Finding the shear strain between [110] and [001] that gives Ni3Si (Cu3Au type) a set mean nearest-neighbour distance

At which shear strain between [110] and [001] does Ni3Si (Cu3Au type) reach a mean nearest-neighbour distance of 2.3921 Å, within 0.0020 Å? LDA calculations in SIESTA answer this. Runs can be made at 0, +1.2, +2.4 and +3.6 % only.

Start at 0 %, which gives 2.4229 Å. With the extreme setting the value is too high, which leaves settings on one side only. +2.4 % comes next and gives 2.4028 Å. A straight line through the last two runs reaches the target near +3.7 %. The nearest available setting, +3.6 %, gives 2.3926 Å. The result is close enough to 2.3921 Å, so the search is complete after three runs.

Here are the runs in the order they were carried out.

```
strain (%)  mean nearest-neighbour distance (Å)
0                                        2.4229
2.4                                      2.4028
3.6                                      2.3926
```